Setting the mean nearest-neighbour distance of AlGa5As3P3 (Pm) through the choice of biaxial strain in the (100) plane

For AlGa5As3P3 (Pm), which biaxial strain in the (100) plane brings the mean nearest-neighbour distance to 2.3894 Å, within 0.0010 Å? Each trial is a PBE calculation in VASP 6.6.1. The available settings are -2.25, -1.5, -0.75 and 0 %. There are no runs at any other setting.

We start at -0.75 %. That gives 2.4019 Å.

The value so far is too high. Since stretching a crystal usually moves its atoms apart, the next setting to try is -2.25 %, on the side that this points to. It gives 2.3891 Å.

That is close enough to 2.3894 Å, within the tolerance, so the search ends after two runs.